The target is a volume per atom of 7.4 Å³ ± 0.1 Å³ for H5C5N3O (P-1). The pressure is varied and each setting is evaluated with rVV10 in the unnamed code. Calculations are available only at the following settings: 0, 2, 4, 6 and 8 GPa.

Starting at 0 GPa, the calculation returns 9.3 Å³. The current value is too high. Since pressure lowers the volume per atom, the next run uses 4 GPa and gives 8.0 Å³.

The linear estimate is 5.8 GPa. The nearest setting, 6 GPa, is calculated next and gives 7.7 Å³. Taking the last two results as linear gives about 8.0 GPa for the target. The nearest available setting is 8 GPa, with 7.4 Å³. With this result inside the tolerance, the search concludes after four runs.